Matching a target electron affinity within films that contain sulfur

Which of 11 films that contain sulfur reaches an electron affinity of 4.54 eV? A deviation of up to 0.10 eV is accepted. The candidates are calculated one after the other, using PBEsol+D3 in SIESTA 5.4.2. The calculations used structures relaxed earlier with PBEsol. Known values of the band gap from earlier calculations are listed for all candidates.

```
candidate         crystal structure                    film  band gap (eV)
La2SO2(11-20)                 P-3m1                   8.0 Å          2.472
LiAlS2(11-20)                  P3m1                   5.6 Å          2.854
MgCd3S4(010)                 P2_1/m                   7.6 Å          0.557
Zn2CdSe2S(11-20)               P3m1                   4.0 Å          2.662
CuBiS2(100)                    Pnma                  15.4 Å          0.267
MgZn4S5(100)                    I-4                   8.6 Å          1.784
K2SBr2O5(11-20)                   –  12 Å, S at the surface          3.045
Mg3ZnS4(11-20)                 R-3m                   5.5 Å          0.287
CsLuS2(11-20)              P6_3/mmc                   7.9 Å          2.427
ZnCd2SeS2(100)                I-4m2                   4.1 Å          2.251
MgZnCd2S4(010)                   Cm                   8.0 Å          2.541
```

Guide for the search: earlier results for films that contain sulfur. In these, the electron affinity is mostly smaller where the band gap is larger. ZnCd2SeS2(100) is calculated first. It gives 3.46 eV. The last result is too low. A crystal with a smaller band gap is next. This is MgCd3S4(010), with a band gap of 0.557 eV. It gives 4.56 eV. Its value meets the target of 4.54 eV within the tolerance. The search stops with this crystal.